A crystal with a chosen band gap among crystals of four elements

Among 9 crystals of four elements, one with a band gap of 2.0 eV is sought. The tolerance is 0.1 eV. Candidates are calculated one after the other with HSE06@PBE in GPAW 26.7.0. The structures used here come from an earlier relaxation with PBE. The table below gives the known mean atomic mass of each candidate.

| candidate | mean atomic mass (u) |
|---|---|
| Mg3Zn3Se5S (Cm) | 58 |
| BeCdTeSe (P3m1) | 82 |
| CdHBrO (P6_3mc) | 52 |
| CaCdAsI (Pmm2) | 89 |
| Li2TaNbO6 (P4/mmm) | 38 |
| BiSbAs2O10 (P-1) | 46 |
| Ba2CaMoO6 (Fm-3m) | 51 |
| K2Si2Ge2O7 (P-3m1) | 30 |
| Zn7HgSe4S4 (Pm) | 69 |

Earlier results cover crystals of four elements. In them, a smaller band gap usually accompanies a higher mean atomic mass. That trend guides which candidate comes next.

A first calculation for BiSbAs2O10 gives 2.4 eV. That is too high. The next candidate has a higher mean atomic mass. It is CdHBrO, with a mean atomic mass of 52 u. It gives 2.7 eV. For CdHBrO, the value went the wrong way. The rule of thumb failed here. The mean atomic mass alone does not decide. The search continues. Because the result is too high, Zn7HgSe4S4 is calculated next, as its mean atomic mass of 69 u is higher. It gives 2.0 eV. Zn7HgSe4S4 gives 2.0 eV. That meets the target of 2.0 eV. The search took three runs.